This memo describes a search for the biaxial strain in the (11-20) plane at which CdHgTeS (P3m1) has a mean nearest-neighbour distance of 2.5960 Å, with a tolerance of 0.0005 Å. The calculations use LDA in CP2K 2026.2. Only the following settings can be evaluated: 0, +0.5, +1 and +1.5 %.

An initial run is made at 0 % and gives 2.5932 Å. At this stage the result is too low. It is known that stretching a crystal usually moves its atoms apart. The search therefore moves to +1 %, where the value is 2.5990 Å. Drawing a straight line through the two most recent results gives an estimate of about +0.48 %. At +0.5 %, the nearest setting available, the value is 2.5958 Å. The search ends at +0.5 %, where the value is 2.5958 Å, within the tolerance of the target.